Finding the biaxial strain in the (0001) plane that gives La2ScAlO6 (R-3) a chosen volume per atom

The target is a volume per atom of 12.458 Å³ for La2ScAlO6 (R-3), within 0.020 Å³, and the variable to adjust is the biaxial strain in the (0001) plane. Each run was a calculation with PBE in Quantum ESPRESSO 7.5. Because the available runs cover just -0.8, 0, +0.8 and +1.6 %, the question can only be answered to the resolution of these settings.

Starting at 0 % gives a value of 12.332 Å³.

It is known that stretching a crystal usually gives it more volume. As the result up to this point was too low, this pointed towards +0.8 %, which gave 12.467 Å³.

As this falls within the tolerance, no further runs were needed.

An interpolation between the runs suggests that exactly 12.458 Å³ corresponds to about +0.747 %.